Finding a chosen effective electron mass among crystals of four elements

Which of 13 crystals of four elements has an effective electron mass of 0.36 mₑ, within 0.03 mₑ? The effective electron mass is calculated for one candidate at a time. The calculations use LDA in SIESTA 5.4.2. The structures came from an earlier relaxation. That relaxation used PBE. The table below shows the minimum direct gap for each candidate. These values come from earlier calculations.

```
candidate	minimum direct gap (eV)
MgZnCd2Te4 (Cm)	0.87
ScGa2InO6 (Cm)	1.75
Sr2ZrHfO6 (P4/mmm)	3.60
Sr2ZrPbO6 (P4/mmm)	0.80
ZrTiPb2O6 (P4/mmm)	1.64
SrAg4PbO4 (C2)	1.93
AlGaIn2N4 (Pm)	0.66
Ga3In3WO12 (R3)	1.97
AlIn2BN4 (Pm)	0.89
NaLiNb2O6 (R3)	3.12
Sc2AlGaN4 (Cm)	1.41
AlGaInP3 (P3m1)	0.92
Sc2AlInN4 (I-4m2)	1.44
```

For crystals of four elements, earlier results link two properties. When the minimum direct gap is larger, the effective electron mass is mostly larger. The search follows this trend. The search begins with SrAg4PbO4. The effective electron mass is 0.72 mₑ. That is too high. So the next crystal should have a smaller minimum direct gap. The choice is MgZnCd2Te4, with a minimum direct gap of 0.87 eV. It gives 0.08 mₑ. Draw a straight line through the last two results. It reaches the target near a minimum direct gap of 1.33 eV. The closest remaining candidate is Sc2AlGaN4, with 1.41 eV. Its result is 0.40 mₑ. The result is above the target. A crystal with a smaller minimum direct gap is needed. AlGaInP3 has a minimum direct gap of 0.92 eV, and it gives 0.11 mₑ. In all, four runs were made. None of them gave the wanted crystal. By the rule that guided the search, its minimum direct gap should be between 0.92 eV and 1.41 eV. No untried candidate has a minimum direct gap in that range. The closest value, 0.40 mₑ, was found for Sc2AlGaN4.